Finding the biaxial strain in the (001) plane at which Ta2O5 (C2/c) reaches a target volume per atom

We want the biaxial strain in the (001) plane at which Ta2O5 (C2/c) has a volume per atom of 12.25 Å³. A tolerance of 0.01 Å³ is allowed. The runs use r2SCAN in VASP. Only 0, +0.5, +1 and +1.5 % can be used as settings.

Starting at 0 % gives 12.03 Å³. The value so far is too low. Since stretching a crystal usually gives it more volume, the next setting is +1 %. It gives 12.18 Å³. The linear estimate from the last two runs is about +1.47 %. We take +1.5 %, the closest available setting. The result is 12.25 Å³. That is close enough to 12.25 Å³. We stop here.